Determination of the strain along [100] under uniaxial stress that yields a target volume per atom in CoNi2Si6 (Immm)

For CoNi2Si6 (Immm), the strain along [100] under uniaxial stress is sought that yields a volume per atom of 12.902 Å³, with a tolerance of 0.020 Å³. Answers are obtained from PBEsol calculations carried out with VASP 6.6.1. The available runs are restricted to settings of -3, -1.5, 0, +1.5 and +3 %.

We begin at 0 %, which gives 12.710 Å³. The current value is too low. As stretching a crystal usually gives it more volume, the appropriate next setting is +3 %, for which the calculation returned 12.894 Å³. This falls within the tolerance, and the search is accordingly concluded.